A screen of crystals that contain zirconium for a given band gap

Which of 10 crystals that contain zirconium has a band gap of 2.87 eV, within 0.20 eV? We calculate the band gap for one candidate at a time, with PBEsol in GPAW. Before these calculations, all structures had been relaxed with PBE.

Each candidate's mean atomic mass is known in advance. It is listed below.

```json
[
  {"candidate": "SrZrGa4Pd4", "structure": "P4mm", "mean atomic mass (u)": 88.34},
  {"candidate": "ZrO2", "structure": "Pca2_1", "mean atomic mass (u)": 41.07},
  {"candidate": "Sc3Zr3FeTe2", "structure": "Amm2", "mean atomic mass (u)": 79.95},
  {"candidate": "Y2Zr2O7", "structure": "Fd-3m", "mean atomic mass (u)": 42.93},
  {"candidate": "ZrSiO4", "structure": "Fmmm", "mean atomic mass (u)": 30.55},
  {"candidate": "ZrSiO4", "structure": "P-3m1", "mean atomic mass (u)": 30.55},
  {"candidate": "LaZrGa2Pb2", "structure": "Amm2", "mean atomic mass (u)": 130.66},
  {"candidate": "Sc2ZrGeO7", "structure": "Cmc2_1", "mean atomic mass (u)": 33.25},
  {"candidate": "ZrHfRe2Si2", "structure": "P-62m", "mean atomic mass (u)": 116.38},
  {"candidate": "ZrHf2TaO8", "structure": "Pmm2", "mean atomic mass (u)": 63.10}
]
```

The mean atomic mass helps us here. In earlier results for crystals that contain zirconium, crystals with a higher mean atomic mass mostly had a smaller band gap. The search begins with ZrO2, which gives 3.77 eV. The result is too high. A crystal with a higher mean atomic mass should help. We choose ZrHf2TaO8, at 63.10 u, and get 0.00 eV. The straight line through the last two results reaches the target at a mean atomic mass of about 46.33 u, and Y2Zr2O7 (42.93 u) is closest among those left. It gives 2.79 eV. It is within the tolerance, so the search ends with this crystal.